Out of 10 single layers, we look for a crystal whose ionisation energy comes to 7.71 eV, allowing 0.10 eV. Its ionisation energy is computed candidate by candidate with HSEsol in VASP. The structures used here were not relaxed with the same method but had been relaxed beforehand with rev-vdW-DF2. Earlier calculations give the band gap of each candidate, and these values are listed in the table below.

| candidate | band gap (eV) |
|---|---|
| NiSnBr6 | 2.77 |
| MgIn2Se4 | 1.57 |
| PbSb2Te4 | 1.09 |
| BAs | 1.18 |
| MnCl2 | 4.49 |
| Si3H | 1.47 |
| ScFeCl6 | 3.07 |
| CoCl2 | 3.82 |
| TlAuI4 | 1.38 |
| BP | 1.34 |

Since earlier results for single layers show that a larger band gap mostly goes with a higher ionisation energy, the band gap of each candidate serves as a guide in choosing which one to try.

1. We start with Si3H, for which the calculation gives 5.03 eV.
2. The result falls short of the target. We therefore choose CoCl2, with its larger band gap of 3.82 eV, and the calculation gives 7.97 eV.
3. Since the value lies above the target, we turn to a crystal with a smaller band gap, namely NiSnBr6 with 2.77 eV, and obtain 7.74 eV.

This is within the tolerance around the target of 7.71 eV, so the crystal sought has been found.